### Finding the pressure that gives Sc3Si2N3O4 (I-4m2) a chosen lattice parameter a

My aim was to find the pressure for which the lattice parameter a of Sc3Si2N3O4 (I-4m2) comes to 3.4876 Å with an accuracy of 0.0020 Å. I did this with PBEsol in VASP 6.6.1. My calculations are limited to the settings 0, 2.5, 5, 7.5 and 10 GPa.

My first run, at 0 GPa, gave 3.5037 Å. Because pressure usually shortens the lattice parameters, and my value was too high, I tried 5 GPa next and obtained 3.4809 Å. Using the last two runs for a linear estimate, I expected the target at roughly 3.5 GPa. At 2.5 GPa, the closest setting I had, the result was 3.4921 Å. So the search ended here. The settings 2.5 GPa and 5 GPa are next to each other, and their results bracket 3.4876 Å without either being close enough. I report 2.5 GPa as the closest, with 3.4921 Å. Drawing a straight line between the two results, I estimate that the target would be reached at about 3.5 GPa.